Search across 8 crystals that contain tin. Target transverse speed of sound: 1.99 km/s ± 0.10 km/s. Each candidate is run with PET-OMat-S in UPET. Earlier calculations supply mean nearest-neighbour distance for all candidates, listed below.

| candidate | structure | mean nearest-neighbour distance (Å) |
|---|---|---|
| Si11Sn | C2 | 2.38 |
| TiCo2Sn | Heusler | 2.63 |
| InCu6Sn | Fm-3m | 2.73 |
| Cu2AgSn | Amm2 | 2.72 |
| CuAuSnBi | P3m1 | 2.73 |
| Mg4HfSi2SnN8 | P1 | 1.88 |
| Cu2AuPdSn2 | I4mm | 2.69 |
| Mn5Sn3 | P6_3/mcm | 2.66 |

Guide for the selection: in earlier results for crystals that contain tin, mean nearest-neighbour distances and transverse speeds of sound mostly move in opposite directions.

Starting with CuAuSnBi, the transverse speed of sound comes out as 1.20 km/s.

Result too low. Next candidate TiCo2Sn, mean nearest-neighbour distance 2.63 Å, smaller than before. Result 3.28 km/s.

Straight-line estimate for mean nearest-neighbour distance: 2.69 Å. Of the remaining crystals, Cu2AuPdSn2 (2.69 Å) comes closest. Result 1.53 km/s.

Linear estimate: mean nearest-neighbour distance near 2.67 Å. Mn5Sn3, at 2.66 Å, is nearest among those left and gives 1.98 km/s.

Target met. This crystal ends the search after four runs.